Picking a crystal by its minimum direct gap from films that contain oxygen

Task: among 10 films that contain oxygen, find one with a minimum direct gap of 2.85 eV ± 0.09 eV. Each candidate is calculated separately with PBEsol in VASP. For every candidate, the mean nearest-neighbour distance is already available from previous calculations and is listed below.

```
candidate         crystal structure                   film  mean nearest-neighbour distance (Å)
Y3AlO6(010)                      Cm                  6.9 Å                                2.000
HfO2(100)                  I4_1/amd                  7.9 Å                                1.980
LiGaO2(010)                  Pna2_1                  9.6 Å                                1.839
In2O3(001)                     C2/m                  6.6 Å                                2.149
Y3Al3S2O7(11-20)                  –  8 Å, S at the surface                                1.991
MgWO4(110)                 I4_1/amd                  9.5 Å                                1.836
MgHgO2(11-20)                  P3m1                  5.1 Å                                1.954
NaSbO2(001)                    C2/c                  4.4 Å                                2.034
Mg4ZnO5(110)                   I4/m                 18.9 Å                                2.056
ZrGeO4(101)                  I4_1/a                  8.8 Å                                1.824
```

In earlier results for films that contain oxygen, mean nearest-neighbour distances and minimum direct gaps mostly move in opposite directions: a larger mean nearest-neighbour distance, a smaller minimum direct gap. The selection follows this trend.

The first candidate is MgHgO2(11-20), with a minimum direct gap of 1.68 eV. Too low, so next comes a crystal with a smaller mean nearest-neighbour distance: MgWO4(110), at 1.836 Å. It gives 3.90 eV. The result is above the target. We move to a larger mean nearest-neighbour distance and take LiGaO2(010) (1.839 Å), which gives 2.83 eV. The crystal fits the target 2.85 eV. The search is finished.